The task is to find the biaxial strain in the (0001) plane at which Al8Sb3AsP4 (R3m) has a band gap of 0.731 eV, to within 0.040 eV. Each run uses mBJ in VASP. The geometries are those obtained by relaxing each crystal with PBEsol. Runs can only be done at -4.5, -3, -1.5 and 0 %. Nothing in between is available.

A first run at −4.5 % gives a value of 0.387 eV. Run 1 was at an end of the available range. The value was too low. The search continues on the one remaining side. Setting −3 % gives 0.744 eV. That is close enough to the target of 0.731 eV, so the search stops here after two runs.